### Worked solution: matching the mean nearest-neighbour distance of CrWSi2Ge2 (Amm2) by choice of biaxial strain in the (100) plane

The task is to find the biaxial strain in the (100) plane that brings the mean nearest-neighbour distance of CrWSi2Ge2 (Amm2) to 2.5103 Å within 0.0020 Å. I use LDA in the unnamed code for each run. I can only carry out calculations at -2, -1, 0, +1 and +2 % and at no other setting.

The first run, at 0 %, gives 2.5491 Å. So far the value is too high. From physics, stretching a crystal usually moves its atoms apart. I therefore continue with -1 %, and the result is 2.5308 Å. The straight line through the last two runs crosses the target at about -2.1 %. I therefore calculate at -2 %, the nearest setting, which yields 2.5103 Å. The result lies within the tolerance, and I end the search.